Calculations with PET-MAD-S 1.6, performed in UPET 0.3.1, are used to find the pressure that brings the volume per atom of Ti2SN2 (Cmc2_1) to 14.64 Å³ within 0.20 Å³. The settings accessible to the calculations are restricted to 0, 2, 4 and 8 GPa.

At 0 GPa, a value of 18.42 Å³ is obtained.

The last value was found to be too high. This points to the side of 2 GPa, because pressure lowers the volume per atom, and a value of 17.55 Å³ was obtained with that setting.

A linear estimate from the last two runs places the target at about 8.7 GPa. The calculation is therefore performed at 8 GPa, the closest available setting, and yields 14.74 Å³.

This result meets the target within the tolerance. The search was accordingly concluded, three runs having been made in all.